At which biaxial strain in the (0001) plane does the strain normal to the plane of Al4In2SbN5 (P3m1) reach 0.327 %, within 0.080 %? Calculations with rev-vdW-DF2 in Quantum ESPRESSO answer this. The data set covers -2, -1, +1 and +2 % and no other settings.

First run: at -2 %, 0.725 %. The value so far is too high. Since a crystal that is stretched in a plane usually gets thinner across it, the next run uses +1 %. It gives -0.392 %. A straight line through the last two runs reaches the target at about -0.9 %. The nearest available setting is -1 %. It gives 0.363 %. The result is within the tolerance, so no further run is needed.